### Screening films that contain tungsten by density of states near the Fermi level

This page tracks a search among 12 films that contain tungsten. The goal is a density of states near the Fermi level of 0.379 states/eV per atom, give or take 0.020 states/eV per atom. Candidates are calculated one by one with PBEsol in VASP.

We already have mean nearest-neighbour distances for all candidates from earlier calculations. They are listed below.

| candidate | crystal structure | film | mean nearest-neighbour distance (Å) |
|---|---|---|---|
| W3Si4Ge2(010) | Fmm2 | 20.6 Å | 2.5705 |
| AlWMo(100) | I4mm | 8.1 Å | 2.6110 |
| W3Mo2(110) | C2/m | 8.4 Å | 2.5865 |
| W2C(001) | Pbcn | 7.8 Å | 2.0756 |
| WMoB4(11-20) | R3m | 4.5 Å | 1.8874 |
| WMoN2(100) | Imm2 | 7.1 Å | 2.1083 |
| WMo2(010) | – | 9 Å, Mo at the surface | 2.6561 |
| TiTa2W2C5(110) | I4/mmm | 6.6 Å | 2.1034 |
| W6C5(110) | C2/m | 13.1 Å | 2.0667 |
| TaAgW3(010) | Cm | 9.1 Å | 2.6652 |
| TiV2W(110) | Heusler | 4.3 Å | 2.4688 |
| NbWSi4(100) | Cmmm | 6.8 Å | 2.5665 |

We pick candidates using earlier results for films that contain tungsten. In that group, mean nearest-neighbour distances and densities of states near the Fermi level mostly rise together.

The search begins with AlWMo(100), which gives 0.805 states/eV per atom.

Since the value is too high, we look for a smaller mean nearest-neighbour distance. WMoN2(100) has 2.1083 Å. It gives 0.651 states/eV per atom.

This is too high. So we pick a crystal with a smaller mean nearest-neighbour distance: WMoB4(11-20), at 1.8874 Å. It gives 0.255 states/eV per atom.

Below target. The next choice is W6C5(110), with a larger mean nearest-neighbour distance of 2.0667 Å. Its result is 0.390 states/eV per atom.

This crystal matches the target within the tolerance. The search is done.